# Selecting one of the crystals with the half-Heusler structure by its band gap

The aim was to find, among 11 crystals with the half-Heusler structure, a crystal whose band gap is 0.596 eV to within 0.070 eV. Each candidate was calculated separately using PBEsol in FLEUR. The crystal structures had been relaxed with PBE before these calculations. Each candidate's mean atomic mass, which was available beforehand, is given below.

```
candidate  mean atomic mass (u)
ZnHF                       28.5
MnAuSi                     93.3
PdPtSi                    109.9
IrMoSi                    105.4
TaRuSb                    134.6
HgHF                       73.5
LuPtBi                    193.0
CdHF                       44.1
HfSO                       75.5
ZrSO                       46.4
ZrCoAs                     75.0
```

Earlier results for crystals with the half-Heusler structure show that those with a higher mean atomic mass mostly have a smaller band gap, and this is used to guide the choice of candidates. Starting with CdHF, the result is 1.983 eV. Since the result is above the target, I chose a crystal with a higher mean atomic mass, namely TaRuSb (134.6 u), which gave 0.628 eV. The result agrees with 0.596 eV, which identifies this crystal as the one sought.